### Determination of the biaxial strain in the (001) plane at which GaAlP2 (Pmn2_1) reaches a target volume per atom

This search determines the biaxial strain in the (001) plane that brings the volume per atom of GaAlP2 (Pmn2_1) to 20.28 Å³, within 0.05 Å³. Calculations use PET-OMAD-S+D3(BJ) and are performed in UPET 0.3.1. Runs are available only at the following settings: -3, -1.5, 0, +1.5 and +3 %.

Run 1, at 0 %: 19.76 Å³. The current result is too low. It is known that stretching a crystal usually gives it more volume. Accordingly, +1.5 % is chosen next. Result: 20.03 Å³. A straight line through the two most recent results crosses the target at approximately +2.9 %. Calculated at +3 %: 20.27 Å³. This value lies within the tolerance around the target of 20.28 Å³, so the search stops here.